# Searching crystals of space group Pmn2_1 for a target density of states near the Fermi level

This page records a search among 14 crystals of space group Pmn2_1 for a density of states near the Fermi level of 0.29 states/eV per atom (tolerance 0.02 states/eV per atom). Calculations were done one by one with LDA in SIESTA 5.4.2. All structures come from an earlier relaxation with PBEsol. The candidates, with their known mean atomic mass:

```
candidate  mean atomic mass (u)
CoPtB2                       69
TiWN                         82
ZrPtGe2                     108
Pt2SiGe                     123
PdPtSiGe                    101
NiPdSi2                      55
TiSiN                        30
HfPtGe2                     130
CrCoB2                       33
InPt2P                      134
MnCrSi2                      41
GeSn2C                       81
ScTaB2                       62
ScVSn2                       83
```

In earlier results for crystals of space group Pmn2_1, the density of states near the Fermi level is mostly lower when the mean atomic mass is higher. This trend guides the choice.

The first candidate is ScTaB2, and its density of states near the Fermi level comes out as 0.52 states/eV per atom. Since the result is above the target, I picked ScVSn2, with a higher mean atomic mass of 83 u. Its result is 0.79 states/eV per atom. ScVSn2 did not follow the rule of thumb and moved away from the target, so mean atomic mass alone does not decide it. The search goes on. Since the result is above the target, I picked HfPtGe2, with a higher mean atomic mass of 130 u. Its result is 0.37 states/eV per atom. Too high. I moved to InPt2P, whose mean atomic mass is higher at 134 u, and got 0.31 states/eV per atom. That matches the target of 0.29 states/eV per atom within the tolerance, so this crystal is the one, found after four runs.